With RPBE in GPAW, the density of states near the Fermi level of 12 crystals that contain cobalt is calculated in turn to find one within 0.030 states/eV per atom of 0.681 states/eV per atom. Before these calculations, all structures had been relaxed with PBE. The candidates and their known mean atomic mass are as follows:

```
candidate    structure  mean atomic mass (u)
Fe2Co3Au3        P-4m2                 109.9
Co3Cu            P-6m2                  60.1
Co2NiSi6          Immm                  38.3
Co2PtSi6          Immm                  53.5
CoNiSi2         Pmc2_1                  43.4
Hf2CoNi3Si4       C222                  70.4
Ga2Co3Ag3         Pmmm                  80.0
Co3Pd            P-6m2                  70.8
CoPtB2            Amm2                  68.9
Fe2Co3Cu3        P-4m2                  59.9
ZnCo3Si5          P3m1                  42.5
CoCu2Pt           Cmmm                  95.3
```

Earlier results for crystals that contain cobalt show that those with a higher mean atomic mass mostly have a higher density of states near the Fermi level. This guides the choice.

The search starts with Co3Pd: 1.009 states/eV per atom. This is more than the target, which points toward a lower mean atomic mass. CoNiSi2, with 43.4 u, gives 0.342 states/eV per atom. By a straight line through the last two points, the target lies at a mean atomic mass near 57.3 u. The closest candidate left, Fe2Co3Cu3 at 59.9 u, yields 0.682 states/eV per atom. That meets the target of 0.681 states/eV per atom, and the search stops after three runs.